Which of 12 films that contain potassium has a work function of 3.2 eV, within 0.1 eV? The work function is calculated for one candidate at a time with PBEsol in VASP.

For each candidate, the mean nearest-neighbour distance is already known from earlier calculations:

```
candidate       crystal structure                    film  mean nearest-neighbour distance (Å)
KPb2(001)                       –  8 Å, Pb at the surface                               3.1971
K2Zn6O7(110)             P4_2/mnm                   7.7 Å                               1.9929
K2PdF4(001)                I4/mmm                   6.4 Å                               2.2887
KTiSe2(11-20)                 R3m                   5.6 Å                               2.6628
KNa2Bi3(110)                    –  14 Å, K at the surface                               3.2632
Rb3K2O10(100)                   –  10 Å, K at the surface                               1.7966
K2AuHg3(110)                    –  9 Å, Au at the surface                               2.9887
KMnCuS2(100)                I-4m2                   5.8 Å                               2.4191
KCu3S2(100)                  C2/m                   6.6 Å                               2.3426
K5Sr2Bi3(100)              I4/mmm                   8.6 Å                               3.4802
KNi2Sb2P2(100)               Immm                   9.4 Å                               2.4355
KLi2(001)                       –  8 Å, Li at the surface                               3.2594
```

In earlier results for films that contain potassium, mean nearest-neighbour distance and work function have mostly moved in opposite directions, a larger mean nearest-neighbour distance going with a smaller work function. This helps decide which candidate to try.

The search starts with KMnCuS2(100), whose work function comes out as 3.8 eV.

To bring the value down, a crystal with a larger mean nearest-neighbour distance is chosen: K2AuHg3(110), at 2.9887 Å. It gives 3.2 eV.

With this result the target is met, and the search among the crystals is complete.